At which thickness of a film with (001) faces does the mean nearest-neighbour distance of Ti (fcc) reach 2.8005 Å, to within 0.0020 Å? We answer this with r2SCAN calculations in the unnamed code. Only the settings 6.1, 10.1, 14.2 and 18.3 Å are available for runs.

At 18.3 Å, the first result is 2.8456 Å. An extreme setting was used first, and the result was too high. The remaining candidates all lie on one side of it. Next is 14.2 Å, with a result of 2.8263 Å. The step helped but did not go far enough. At 6.1 Å, further along, the result is 2.7939 Å. Since the target falls between the runs at 6.1 Å and 14.2 Å, the next run is at 10.1 Å, in between. The result is 2.7996 Å. That is close enough to the target of 2.8005 Å, and the search stops.